Which of 14 crystals of space group P4/mmm has a bulk modulus of 219.8 GPa, within 7.0 GPa? The bulk modulus is calculated with LDA in VASP 6.6.1, one candidate at a time. Earlier calculations give the mean nearest-neighbour distance of each candidate:

| candidate | mean nearest-neighbour distance (Å) |
|---|---|
| K2TaNbO6 | 2.141 |
| Pb2SeS | 2.978 |
| K2TaNbSe6 | 2.712 |
| TiInN2 | 2.188 |
| SrNbTeO2 | 2.373 |
| ZrGe2SnO6 | 2.167 |
| ScInN2 | 2.258 |
| YSc2AlN4 | 2.080 |
| HfTi2Fe | 2.618 |
| AlCuIr2 | 2.555 |
| LaSc | 3.324 |
| K2TaNbS6 | 2.584 |
| CrAl2Fe | 2.463 |
| SeS | 2.616 |

The choice draws on earlier results for crystals of space group P4/mmm: there, a larger mean nearest-neighbour distance usually comes with a lower bulk modulus.

The search starts with AlCuIr2, which gives 272.5 GPa. A larger mean nearest-neighbour distance should lower the result, so K2TaNbSe6 (2.712 Å) follows and gives 75.9 GPa. Linear estimate: a mean nearest-neighbour distance of about 2.597 Å. Nearest remaining candidate: K2TaNbS6, at 2.584 Å, giving 92.7 GPa. After three runs, the search stops without a result. The results and the search rule place the wanted mean nearest-neighbour distance between 2.555 Å and 2.584 Å. None of the untried candidates lies in this interval. The nearest value came from AlCuIr2: 272.5 GPa.